We search for the share of Se replaced by S that sets the transverse speed of sound of CdSe (zinc blende) to 1.611 km/s within 0.007 km/s. Each run uses PBE+D3 in CP2K 2026.2. Calculations are available only at 0, 25, 50, 75 and 100 %.

At 25 %, the first calculation yields 1.624 km/s. This is above the target. We probe a second setting, 50 %, to find the trend. The result is 1.712 km/s. The step moved the value away from the target. A run at 0 %, on the opposite side, returns 1.588 km/s. The closest result, 1.624 km/s, comes from 25 %. It still lies outside the tolerance. The target of 1.611 km/s lies between the results of the neighbouring settings 0 % and 25 %. A linear interpolation between them gives about 16 %. No setting therefore satisfies the target.